Finding a crystal with the wanted formation energy among crystals that contain cadmium

This page follows a search among 10 crystals that contain cadmium for a formation energy of -0.735 eV/atom, within 0.070 eV/atom. Each candidate gets its own r2SCAN calculation in VASP. The table below lists the mean nearest-neighbour distance of each candidate from earlier calculations.

| candidate | structure | mean nearest-neighbour distance (Å) |
|---|---|---|
| Cd12Te2SeS9 | P31m | 2.5740 |
| Mg2ZnCdS4 | Cm | 2.4040 |
| Cd7Ge | P4/mmm | 3.1136 |
| MgZnCd2Hg2Te6 | C2 | 2.7607 |
| CsCdBr3 | cubic perovskite | 3.0025 |
| Cd3Os4Si3 | C2/m | 2.5155 |
| Cd4TeSe2S | Pm | 2.6315 |
| Zn3CdO4 | Cm | 1.9983 |
| TiCd2SnO6 | R3 | 2.0284 |
| Cd2TeSe | I-42d | 2.7105 |

Earlier results for crystals that contain cadmium show that those with a larger mean nearest-neighbour distance mostly have a higher formation energy. We use this to guide the choice.

We start with MgZnCd2Hg2Te6, which gives -0.513 eV/atom. The result is too high. Next comes Cd4TeSe2S, whose mean nearest-neighbour distance is smaller at 2.6315 Å, and it yields -0.693 eV/atom. This is the crystal we look for, and no further candidates are needed.